To find the thickness of a film with (110) faces at which HfNF (half-Heusler) has a surface energy of 1.115 J/m² within 0.005 J/m², runs at several settings are calculated with PBEsol in the unnamed plane-wave code. Calculations are available only at 5.4, 9.1, 12.7 and 16.3 Å.

Starting at 12.7 Å, the result is 1.127 J/m². The value is too high, and a single run does not tell which direction to take, so a second run follows at 16.3 Å, giving 1.115 J/m². The target is reached within the tolerance, and the search finishes here.